### Selecting one of the crystals that contain bromine by its band gap

This memo covers a search through 9 crystals that contain bromine for a band gap of 1.67 eV, with a tolerance of 0.05 eV. I run PBE+D3(BJ) calculations in VASP on one candidate at a time. The crystal structures were relaxed beforehand with r2SCAN. For each candidate I already have the mean atomic mass:

| candidate | structure | mean atomic mass (u) |
|---|---|---|
| CsPbI2Br | P4/mmm | 134.8 |
| CsPbBr3 | cubic perovskite | 116.0 |
| CdSbS2Br | C2/m | 75.6 |
| Cs2Pb2I5Br | I4/mmm | 139.5 |
| InCdS2Br | C2/m | 74.3 |
| Cs2Pb2IBr5 | I4/mmm | 120.7 |
| CdBiS2Br | C2/m | 93.1 |
| H4BrN | P-43m | 16.3 |
| Te6Br2O11 | Cmcm | 58.0 |

Earlier results for crystals that contain bromine show that those with a higher mean atomic mass mostly have a smaller band gap. This relation guides the choice among the candidates.

1. Starting with Cs2Pb2I5Br, I obtain a band gap of 1.41 eV.
2. Since the result is below the target, I picked a crystal with a lower mean atomic mass: CsPbI2Br, at 134.8 u. It gives 1.42 eV.
3. Below the target, so next comes CsPbBr3, whose mean atomic mass is lower at 116.0 u. It gives 1.67 eV.

That is within tolerance of the target, so this is the crystal the search was for.